Which of 10 films that contain oxygen has a minimum direct gap of 2.85 eV, within 0.07 eV? To find out, the minimum direct gap is calculated with LDA in VASP 6.6.1 for one candidate at a time. Values of the mean nearest-neighbour distance, known from earlier calculations, are available for all candidates and are gathered below.

```
candidate      crystal structure    film  mean nearest-neighbour distance (Å)
Na4Br2O(001)              I4/mmm  14.5 Å                               2.4251
TaNbO5(100)               Pmn2_1   7.6 Å                               1.8682
Ag2O(111)                  Pn-3m   8.0 Å                               2.0171
MgZnO2(110)               P4/mmm   8.4 Å                               2.0858
NaNbO3(11-20)                R3c  10.8 Å                               1.9536
ZrO2(010)                 P2_1/c   5.2 Å                               1.9708
LiGaO2(11-20)               R-3m   5.8 Å                               1.8953
HfSiO4(110)             I4_1/amd   4.6 Å                               1.7192
SiO2(110)                 C222_1   4.3 Å                               1.6241
LiNbO3(0001)                 R-3   9.2 Å                               1.9044
```

In the search that follows, one guide is the trend seen earlier for films that contain oxygen: where the mean nearest-neighbour distance is larger, the minimum direct gap is mostly smaller.

We begin with LiNbO3(0001), which gives 4.01 eV. Since the value exceeds the target, the search moves to MgZnO2(110), whose mean nearest-neighbour distance of 2.0858 Å is larger. Its result is 2.86 eV. With this result inside the tolerance, the search among the crystals stops here.